# Dependence of the mean nearest-neighbour distance of CdTe (zinc blende) on biaxial strain in the (110) plane, with a search for a set value

At which biaxial strain in the (110) plane the mean nearest-neighbour distance of CdTe (zinc blende) reaches 2.806 Å, within 0.001 Å, is determined below by a series of AM05+SOC calculations in VASP. The available runs are restricted to the settings -1.5, -1, -0.5 and 0 %.

At 0 %, the first run yields 2.827 Å.

It is known that stretching a crystal usually moves its atoms apart. With the present value too high, the appropriate next setting is -0.5 %, and it gives 2.819 Å.

Drawing a straight line through the two most recent results gives about -1.31 % for the target. The run at -1.5 %, the nearest available setting, gives 2.806 Å.

The result agrees with the target of 2.806 Å within the tolerance, so no further run is needed.

The following table summarises every run in the order in which it was carried out.

```
strain (%)  mean nearest-neighbour distance (Å)
0                                         2.827
-0.5                                      2.819
-1.5                                      2.806
```